## Which of the crystals of space group Pmmm has the wanted formation energy

Among 13 crystals of space group Pmmm, we look for a formation energy of -2.92 eV/atom, within 0.06 eV/atom. Calculations with PBEsol in VASP 6.6.1 handle one candidate at a time.

Before any calculation, the mean atomic mass of every candidate is at hand:

| candidate | mean atomic mass (u) |
|---|---|
| Mn2Ni5Pd | 63.72 |
| HfTa3Se8 | 112.76 |
| Sn3Sb | 119.47 |
| Sc2ZrAs2SeS | 63.14 |
| NbCoRuMo | 87.21 |
| Y3InN4 | 54.70 |
| Fe3Pd4Pt | 98.54 |
| SiGe2PbO8 | 42.38 |
| MnFe3Pd2Pt2 | 103.18 |
| PbSnS2 | 97.51 |
| CaLaSn5Pb | 122.47 |
| Sr2ScMnO5F | 37.41 |
| AgSbS2 | 73.44 |

The choice of candidates draws on a trend seen in crystals of space group Pmmm. There, a higher mean atomic mass mostly goes with a higher formation energy. The first candidate is Y3InN4. Its formation energy comes out at -1.37 eV/atom. The result is too high. The next pick is Sr2ScMnO5F, with a lower mean atomic mass of 37.41 u. It returns -2.90 eV/atom. That makes this crystal the answer. It took two runs to find it.